I search for the biaxial strain in the (001) plane that brings the volume per atom of B2AsN (P-4m2) to 9.712 Å³ ± 0.030 Å³, calculating with r2SCAN in VASP. Runs are available at -2, -1, 0, +1 and +2 % and at no other settings.

At 0 %, the result is 9.571 Å³. My current result is too low, and stretching a crystal usually gives it more volume. I therefore chose +2 % and obtained 9.870 Å³. A straight line through the last two runs reaches the target at about +0.9 %. The nearest available setting is +1 %, which gives 9.721 Å³. The value is close enough to 9.712 Å³, so I end the search after three runs.